## Crystals that contain calcium screened for maximum zone-centre phonon frequency without LO shift

Which of 12 crystals that contain calcium has a maximum zone-centre phonon frequency without LO shift of 292.02 cm⁻¹, within 20.00 cm⁻¹? The maximum zone-centre phonon frequency without LO shift is calculated with WC in SIESTA 5.4.2, one candidate at a time. Below are the candidates with their volume per atom, taken from earlier calculations.

```
candidate         structure  volume per atom (Å³)
CaCdPF               P4/nmm                17.794
BaCa2PbS             P4/mmm                33.762
Ba2CaB2O6              R-3m                13.517
SrCaPCl              P4/mmm                26.400
CaIn3            Cu3Au type                25.245
BaCa2PbO             P4/mmm                25.953
CaLiSn                P-6m2                24.313
Ca2ZrTiO6              I4/m                12.069
CaTiO3     cubic perovskite                11.362
CsCaF3     cubic perovskite                17.842
Ca2Si                  Pnma                26.805
BaCa2PbSe            P4/mmm                36.577
```

Earlier results for crystals that contain calcium show that a larger volume per atom mostly goes with a lower maximum zone-centre phonon frequency without LO shift. This guides the choice among these candidates. The search begins with Ca2Si. The result is 264.34 cm⁻¹. This is too low. The next candidate should have a smaller volume per atom. BaCa2PbO, at 25.953 Å³, gives 305.65 cm⁻¹. This crystal is the one we were looking for. The search ends after two runs.